Which of 12 crystals that contain silicon has a band gap of 5.79 eV, within 0.20 eV? The band gap is calculated with PBE+D3 in SIESTA, one candidate at a time. For each candidate, previous calculations provide the formation energy, as shown below.

| candidate | formation energy (eV/atom) |
|---|---|
| Mg2SiGeN4 (Pc) | -1.0750 |
| SiO2 (I4_1/amd) | -2.6649 |
| Cd4SiSnO8 (P2/m) | -1.6759 |
| SiO2 (P3_221) | -2.7757 |
| Al2Ga2SiO8 (C2/m) | -2.5873 |
| Cu2HgSiSe4 (I-4) | -0.2400 |
| Mg3SiSn2N6 (P31m) | -0.6664 |
| Na2SiO3 (Cmc2_1) | -2.4657 |
| Li2CdSiO4 (C222_1) | -2.2159 |
| Si2SnS3O3 (P1) | -1.4480 |
| Zn4Si2GeSnN8 (P1) | -0.5830 |
| Zn2SiSnN4 (Pc) | -0.5017 |

Previous calculations on crystals that contain silicon show a tendency for the band gap to be smaller when the formation energy is higher, and this informs the selection.

1. The calculation for Zn2SiSnN4, the first candidate, gives a band gap of 1.32 eV.
2. As the value is below the target, SiO2 (I4_1/amd) is tried next, having a lower formation energy (-2.6649 eV/atom). It yields 5.79 eV.

This crystal fulfils the requirement. No further candidates are examined.